# Locating a crystal of required lattice parameter a among crystals with the half-Heusler structure

Problem: from 12 crystals with the half-Heusler structure, find a crystal with a lattice parameter a of 5.71 Å (tolerance 0.04 Å). The lattice parameter a is computed with PET-OMat-S in UPET 0.3.1 for one candidate at a time.

The mean atomic mass of each candidate is already known and listed below.

| candidate | mean atomic mass (u) |
|---|---|
| HfNiPb | 148.13 |
| ZrCoP | 60.38 |
| TiFeSn | 74.14 |
| AlCuPt | 95.20 |
| ErNiBi | 144.98 |
| TiPtSn | 120.55 |
| AlCuIr | 94.25 |
| LuPdSb | 134.38 |
| LaNiSb | 106.45 |
| CaCuBi | 104.20 |
| NaZnAs | 54.43 |
| PdSiC | 48.84 |

Among crystals with the half-Heusler structure, earlier results show a common trend: the higher the mean atomic mass, the larger the lattice parameter a, in most cases. This trend directs the search.

1. The first candidate is PdSiC. Its lattice parameter a comes out as 5.46 Å.
2. Since the value falls short of the target, we turn to a crystal with a higher mean atomic mass, TiFeSn (74.14 u). Its result is 6.01 Å.
3. The last two points, taken on a straight line, give about 60.34 u as the mean atomic mass for the target. The nearest remaining crystal is ZrCoP, at 60.38 u, and it yields 5.69 Å.

This matches the target of 5.71 Å within the tolerance. The crystal sought has been found.